Using SIESTA at the PBE+D3 level, we search for the biaxial strain in the (001) plane that brings the strain normal to the plane of GaIn2As3 (I-4m2) to −1.8 % within 0.3 %. Within this study, simulations are restricted to -3, -1.5, +1.5 and +3 %.

The first run, at −1.5 %, gives 1.5 %. Because a crystal that is stretched in a plane usually gets thinner across it, a result that is too high points to +3 % as the next setting. This run gives −3.3 %.

Following a straight line through the latest pair of runs points to roughly +1.6 %. The calculation at +1.5 % returns −1.6 %. This value is within the tolerance, and the search stops here after three runs.

All runs described above are listed below in the order in which they were performed.

| strain (%) | normal strain (%) |
|---|---|
| −1.5 | 1.5 |
| 3 | −3.3 |
| 1.5 | −1.6 |